Screening films that contain aluminium by band gap

One at a time, 12 films that contain aluminium are calculated with LDA in VASP until one reaches a band gap of 1.473 eV, within 0.060 eV.

For each candidate, the mean nearest-neighbour distance from earlier calculations is as follows:

| candidate | crystal structure | film | mean nearest-neighbour distance (Å) |
|---|---|---|---|
| Al3Sb2As(010) | Imm2 | 19.0 Å | 2.517 |
| AlGaSbAs(11-20) | R3m | 6.2 Å | 2.479 |
| Al5Ni2Cu2Pt(11-20) | P3m1 | 7.9 Å | 2.394 |
| GaAlP2(11-20) | P3m1 | 11.5 Å | 2.316 |
| Al5AsP4(11-20) | R3m | 7.8 Å | 2.333 |
| Al5InSb6(10-10) | P31m | 13.1 Å | 2.648 |
| Al3NiPd(11-20) | P3m1 | 4.1 Å | 2.437 |
| Al3BAs4(11-20) | R3m | 3.8 Å | 2.229 |
| GaAl3As4(010) | Cm | 9.9 Å | 2.417 |
| AlGa2P3(11-20) | P3m1 | 5.7 Å | 2.320 |
| AlMoSi(001) | – | 8 Å, Al at the surface | 2.574 |
| ScAlN2(110) | P4/mmm | 10.7 Å | 2.064 |

The choice draws on earlier results for films that contain aluminium: there, a larger mean nearest-neighbour distance usually comes with a smaller band gap. The search starts with AlMoSi(001), which gives 0.000 eV. A smaller mean nearest-neighbour distance should raise the result, so GaAlP2(11-20) (2.316 Å) follows and gives 1.424 eV. This crystal is the one sought, and the search ends.